For Hf3Pt (P6_3/mmc) I wanted the pressure at which the density reaches 15.589 g/cm³, within 0.050 g/cm³. I searched for it with PBE calculations in CP2K 2026.2. Runs can be done at 0, 2.5, 5 and 10 GPa and at no other setting.

The search began at 0 GPa, with a result of 15.222 g/cm³. The value so far is too low. Since pressure raises the density, I moved to 2.5 GPa, which gave 15.495 g/cm³. Closer, but not yet there. Going further, to 5 GPa, gave 15.753 g/cm³. No setting met the tolerance. The target of 15.589 g/cm³ lies between the results for 2.5 GPa and 5 GPa, which are neighbouring settings, but neither result is close enough. The closer of the two is 2.5 GPa, at 15.495 g/cm³. A straight line between the two results reaches the target at about 3.4 GPa.